At which biaxial strain in the (001) plane does the volume per atom of InCu7O4 (C2/m) come to 14.18 Å³, within 0.01 Å³? We answer this with r2SCAN calculations in the unnamed code. We can run the calculation at 0, +0.75, +1.5 and +2.25 %, and at no other setting.

The first run is at 0 %. It gives 14.14 Å³.

The value so far is too low. We know that stretching a crystal usually gives it more volume. The next setting is therefore +0.75 %. It gives 14.17 Å³. The result is close enough to 14.18 Å³. No further run is needed.